For Sr (fcc), we seek the share of Sr replaced by La at which the volume per atom comes to 41.3 Å³ within 0.9 Å³, using PET-OMAD-S calculations in UPET. Calculations are available only at 0, 25, 50, 75 and 100 %, so the answer must be chosen from these settings.

Starting at 100 % gives 33.8 Å³. The opening run, at the outermost setting, returned a value that is too low. The remaining candidates all lie on one side of it, so 75 % follows, with a result of 37.4 Å³.

The last two points, joined by a straight line, meet the target at roughly 48 %. The closest available setting is 50 %, with a result of 41.3 Å³. With this result inside the tolerance, the search stops.